At which strain along [100] under uniaxial stress does the density of Co2WMoO8 (P2) come to 6.693 g/cm³, within 0.005 g/cm³? The search answers this with PBE calculations in VASP 6.6.1. Calculations are available only at -3.6, -2.4, -1.2 and 0 %.

The starting point is -1.2 %. There the value is 6.660 g/cm³.
A result that is too low calls for a change of setting. The change is chosen because stretching a crystal usually lowers its density. -3.6 % is taken next. It yields 6.725 g/cm³.
The straight line through the last two points gives -2.4 %. The nearest possible setting is -2.4 %. There the value is 6.692 g/cm³.
The result matches the target of 6.693 g/cm³ within the tolerance. No further run is needed.